The band gap of GeSb2S4 (R3m) as a function of strain along [0001] under uniaxial stress

At which strain along [0001] under uniaxial stress does the band gap of GeSb2S4 (R3m) reach 0.421 eV, within 0.004 eV? We answer this with LAK calculations in VASP. The crystal structures were relaxed with r2SCAN+rVV10 before these calculations. Only the settings -1, -0.5, 0, +0.5 and +1 % are available for runs.

We start at -0.5 % and obtain 0.398 eV. The result falls short of the target. A second run at -1 % is needed to see the trend, and it yields 0.378 eV. A straight line through the last two points hits the target at about +0.07 %. At 0 %, the closest available, we obtain 0.420 eV. The result lies within the tolerance, and the target of 0.421 eV is met after three runs.

For reference, the runs described so far appear below in the order they were made.

```
strain (%)  band gap (eV)
-0.5                0.398
-1                  0.378
0                   0.420
```